The aim is to find the share of As replaced by Sb at which the lattice parameter a of BAs (zinc blende) equals 5.2242 Å to within 0.0200 Å. Calculations were performed with PET-OMAD-S in UPET 0.3.1. Within this data set, the setting takes the values 0, 33.3, 66.7, 83.3 and 100 % only.

Starting at 83.3 %, the calculation gives 5.1485 Å. The value is too low. To determine the direction of change, a second run at 33.3 % was made, which gives 4.9232 Å. The direction of the last step was wrong. Reversing it, the run at 100 % gives 5.2235 Å. The result agrees with the target of 5.2242 Å within the tolerance, so no further runs were made.